Among 14 crystals of space group P-4m2, we look for one with a Young's modulus within 6.0 GPa of 120.2 GPa. Calculations with PET-OMat-S in UPET 0.3.1 are run for one candidate at a time. From earlier calculations we know the volume per atom of each candidate. These values are collected below.

| candidate | volume per atom (Å³) |
|---|---|
| ScInN2 | 15.38 |
| Al3Sb2As | 27.88 |
| Hf2AlAsTe2 | 22.67 |
| Zn2TeS | 24.68 |
| Cd2TeS | 30.99 |
| CuInS2 | 21.73 |
| Zr2CuAgSi4 | 16.33 |
| Ni2PBr | 17.53 |
| Cu7Ag2Pt3 | 13.79 |
| TaPt2Mo5 | 15.98 |
| La2CuRuSb4 | 25.39 |
| TaSiC2 | 12.40 |
| Gd2O3 | 16.61 |
| Hg2TeS | 31.77 |

For crystals of space group P-4m2, earlier results show that volume per atom and Young's modulus mostly move in opposite directions: a larger volume per atom usually means a lower Young's modulus. The choice follows from this.

First, CuInS2 is calculated. The result is 67.4 GPa.

The value falls short of the target, which points to a crystal with a smaller volume per atom. ScInN2 has 15.38 Å³, and its calculation gives 122.1 GPa.

No further crystals need to be checked, since this one is within the tolerance of the target.